### Finding the pressure at which Y2Al8Co (P4/mmm) reaches a chosen lattice parameter a

Here I looked for the pressure that gives Y2Al8Co (P4/mmm) a lattice parameter a of 4.0647 Å, allowing a deviation of 0.0080 Å. All runs used CHGNet 0.3.0 in the chgnet package. Since the calculations can only be done at 0, 5, 10 and 15 GPa, the question really comes down to which of these settings gets closest.

Starting at 0 GPa, the value is 4.1721 Å. The current result is too high, and pressure usually shortens the lattice parameters. Putting those two together, the next setting to try was 10 GPa. It gave 4.0691 Å. Since this is within the tolerance, the search is finished, with two runs in total.